### Finding the biaxial strain in the (0001) plane at which SiO2 (P6_222) reaches a chosen minimum direct gap

Our question concerns SiO2 (P6_222): for which biaxial strain in the (0001) plane is its minimum direct gap equal to 7.688 eV, within a tolerance of 0.006 eV? We answer it by calculation, using GPAW with HSE06@PBE. These calculations start from crystal structures that had been relaxed with PBEsol. The calculations can be carried out only at the following settings: -2.4, -1.2, 0, +1.2 and +2.4 %.

The first run, at −1.2 %, gives 7.606 eV. Because the value is too low and one run gives no sense of direction, we make a second run, at 0 %. This gives 7.655 eV. Assuming a straight line through the two most recent points, we expect the target at about +0.8 %. The run at +1.2 %, the nearest available setting, gives 7.686 eV. The result meets the target of 7.688 eV within the tolerance, and no further runs are needed.